**Band gap across crystals of space group P-4m2: a search for a target value**

We search among 11 crystals of space group P-4m2 for one with a band gap of 1.10 eV within 0.04 eV, computing one candidate at a time with PBEsol in FLEUR. Before these calculations, we relax the crystal structures with r2SCAN. The mean atomic mass is already known for every candidate. The table lists it:

```
candidate,mean atomic mass (u)
HgCdTe2,142
GaAs3N4,44
B2SbAs,55
Pt2IN,133
B2PN,17
YGaAs2,77
YGaP2,55
YGaN2,47
Si7Ge,34
Al3CuP2Se2,46
Al3CuAs2Se2,57
```

Among crystals of space group P-4m2, a higher mean atomic mass has mostly gone together with a smaller band gap in earlier results, and the search makes use of this. We start with GaAs3N4. The calculation gives 0.00 eV. Too low. Next comes B2PN, with a lower mean atomic mass of 17 u. We obtain 1.10 eV. This crystal matches the target of 1.10 eV, and the search stops after two runs.